**Search among films that contain germanium for a given work function**

One candidate at a time, the work function of 11 films that contain germanium is calculated with PBE in CP2K until one lies within 0.1 eV of 5.0 eV.

For each candidate, the mean nearest-neighbour distance is already known from earlier calculations:

```
candidate,crystal structure,film,mean nearest-neighbour distance (Å)
HfTiSi3Ge(100),–,"9 Å, Ge at the surface",2.578
VW2Si2Ge(110),–,"9 Å, V at the surface",2.574
Ni3Pd5Pt2Ge10(100),–,"9 Å, Pt at the surface",2.474
SiGe2C(11-20),P3m1,5.4 Å,2.084
YGe(110),Cmcm,12.0 Å,2.824
CoNiSiGe(100),P2_1,13.5 Å,2.339
TaSiGe(0001),P3_212,4.4 Å,2.547
Ge2SnBi3(100),–,"9 Å, Ge at the surface",3.092
Ti2Ge2BiSb(100),–,"7 Å, Bi at the surface",2.720
TiW2Si2Ge(001),–,"12 Å, Ti at the surface",2.624
MoSiGe(100),Cmmm,9.3 Å,2.580
```

Guiding the choice is a trend seen in earlier results for films that contain germanium, where a larger mean nearest-neighbour distance mostly goes with a smaller work function. Starting with Ni3Pd5Pt2Ge10(100), the calculation gives 4.6 eV. The value lies below the target, so the search turns to a smaller mean nearest-neighbour distance and takes CoNiSiGe(100), at 2.339 Å. This gives 4.4 eV. With CoNiSiGe(100), the result moves away from the target, so the mean nearest-neighbour distance cannot be all that matters. The search proceeds. Since the result is below the target, the next candidate has a smaller mean nearest-neighbour distance. The choice is SiGe2C(11-20) (2.084 Å), which gives 5.1 eV. Here the search stops, since this crystal meets the target within the tolerance.